At which biaxial strain in the (0001) plane would the volume per atom of NaInO2 (R-3m) come to 12.62 Å³, within 0.03 Å³? We answered this with PBEsol runs in Quantum ESPRESSO. Only the settings 0, +1.2, +2.4 and +3.6 % were accessible to the calculations.

A first run at 0 % gave 12.41 Å³.

Because stretching a crystal usually gives it more volume, and the value so far was too low, we moved to +2.4 %. It gave 12.81 Å³.

A linear estimate from the last two runs put the target near +1.3 %, so we ran at +1.2 %, the closest setting available. It gave 12.62 Å³.

It was within the tolerance, so the search stopped there.